### Tuning the mean nearest-neighbour distance of MnSnO3 (R-3) by pressure

At which pressure does the mean nearest-neighbour distance of MnSnO3 (R-3) reach 2.0388 Å, within 0.0010 Å? Calculations with PBEsol in VASP answer the question. Calculations are available only at 0, 2.5, 5 and 7.5 GPa.

A first run at 0 GPa yields 2.0640 Å. So far the value is too high. It is known that pressure usually brings the atoms closer together, and this points to 2.5 GPa as the next setting. The calculation there gives 2.0550 Å.

On a straight line through the last two runs, the target falls at roughly 7.0 GPa. The next run is therefore at 7.5 GPa, which gives 2.0388 Å. The result is within the tolerance, and with that the search is complete after three runs.